At which biaxial strain in the (010) plane does the volume per atom of Li2CuTeS3I (Cm) reach 24.7 Å³, within 0.1 Å³? Calculations with PET-OMat-S in UPET are used to answer this. Calculations are available at -1, 0, +1 and +2 % and at no other settings.

Starting at 0 % gives a value of 24.1 Å³. With the current result too low, the next step follows from the fact that stretching a crystal usually gives it more volume. That step is +1 %, and its value is 24.4 Å³. A linear estimate from the last two results puts the target near +2.0 %. The closest setting that can be used is +2 %, where the result is 24.8 Å³. Here the result agrees with the target of 24.7 Å³ to within the tolerance, and the search closes after three runs.